Screening crystals of space group P4mm by minimum direct gap

A minimum direct gap of 2.65 eV, within 0.06 eV, is sought among 11 crystals of space group P4mm. The minimum direct gap of each candidate is obtained separately from a TPSS calculation in VASP.

Values of the mean nearest-neighbour distance from earlier calculations are available for all candidates and are shown below.

```json
[
  {"candidate": "RbNbO3", "mean nearest-neighbour distance (Å)": 2.12},
  {"candidate": "PbTiO3", "mean nearest-neighbour distance (Å)": 2.04},
  {"candidate": "Sr2Au2SeSF2", "mean nearest-neighbour distance (Å)": 2.62},
  {"candidate": "K2Mg2SbP", "mean nearest-neighbour distance (Å)": 3.01},
  {"candidate": "KNbO3", "mean nearest-neighbour distance (Å)": 2.13},
  {"candidate": "Rb2Mg2SbP", "mean nearest-neighbour distance (Å)": 3.05},
  {"candidate": "TiGeO3", "mean nearest-neighbour distance (Å)": 1.93},
  {"candidate": "BaTiO3", "mean nearest-neighbour distance (Å)": 2.13},
  {"candidate": "Cs2Mg2SbP", "mean nearest-neighbour distance (Å)": 3.09},
  {"candidate": "Na2Mg2SbP", "mean nearest-neighbour distance (Å)": 2.83},
  {"candidate": "Sr2Cu2SeSF2", "mean nearest-neighbour distance (Å)": 2.46}
]
```

Earlier results for crystals of space group P4mm point to a tendency for the minimum direct gap to be smaller when the mean nearest-neighbour distance is larger, and the search makes use of this.

Starting with BaTiO3, the calculation gives 2.07 eV.

To bring the result up, a crystal with a smaller mean nearest-neighbour distance is needed, and TiGeO3, with a mean nearest-neighbour distance of 1.93 Å, gives 2.67 eV.

The value is close enough to the target of 2.65 eV, so the search ends with this crystal.